Here the question is at what pressure the density of Mg3ZnO4 (Pm-3m) comes to 4.43 g/cm³ within 0.02 g/cm³, and it is answered by PBE+D4 calculations run in CP2K. At 0, 5, 10, 15 and 20 GPa, and at no other setting, runs could be performed.

The first run, at 10 GPa, gives 4.55 g/cm³. It is known that pressure raises the density. With the current value too high, 0 GPa is chosen next and yields 4.29 g/cm³. A straight line through the last two runs reaches the target at about 5.4 GPa. The nearest available setting is 5 GPa, which gives 4.43 g/cm³. With this value inside the tolerance, the search is complete.